Which biaxial strain in the (0001) plane brings the mean nearest-neighbour distance of Pb4TeSeS2 (R3m) to a set value

For Pb4TeSeS2 (R3m), the mean nearest-neighbour distance is to be brought to 3.069 Å, within 0.002 Å, by choosing the biaxial strain in the (0001) plane. Calculations with PBE in VASP at different settings settle the question. Here the available settings are -3, -2, -1 and 0 %, and results exist for no others.

The search opens with a run at -2 %, which gives 3.044 Å. We know that stretching a crystal usually moves its atoms apart. With the value so far too low, this tells us to continue with 0 %, and that run yields 3.068 Å. Since this lies within the tolerance of the target value, we stop here, having made two runs in total.